The aim is to find the share of Si replaced by Sn at which Si (diamond) has a volume per atom of 36.8 Å³, to within 0.8 Å³. Calculations were performed with PET-OMat-S using UPET 0.3.1. Results exist for the settings 0, 12.5, 62.5, 75 and 100 % only. Intermediate settings were not computed.

The search begins at 12.5 %, where the result is 22.0 Å³. The value is too low, and a single point does not indicate the direction of change. A second run at 0 % gives 20.4 Å³.

The last step went the wrong way. A run on the other side, at 62.5 %, gives 30.0 Å³. The direction was correct, but the target was not yet reached. At 100 %, the result is 36.8 Å³. With this result the target of 36.8 Å³ is met within the tolerance, and the search ends.